## Searching crystals that contain cadmium for a target effective electron mass

We want a crystal with an effective electron mass of 0.08 mₑ, give or take 0.01 mₑ, from a set of 9 crystals that contain cadmium. Each candidate gets its own PBEsol calculation in VASP 6.6.1.

Earlier calculations give the band gap for each candidate:

```
candidate  structure  band gap (eV)
Cd7HgTe8          Cm          0.463
HfCd4SnO8       P2/m          0.925
Cd4HgTe5         I-4          0.348
CdPbSe2       P6_3mc          0.974
Cd2PbS3        P-3m1          0.445
BeCd2S3         P3m1          1.502
K2ZnCdF6      P4/mmm          2.937
CdGeO3          R-3c          1.082
Zn4CdSe5         R3m          0.794
```

For crystals that contain cadmium, the band gap and the effective electron mass have mostly risen together in earlier results. So we pick candidates with that in mind.

First up is Cd4HgTe5, with an effective electron mass of 0.03 mₑ. That is too low, so next is a crystal with a larger band gap. This is Zn4CdSe5, at 0.794 eV, and it gives 0.08 mₑ. This is the one. No further candidates are needed.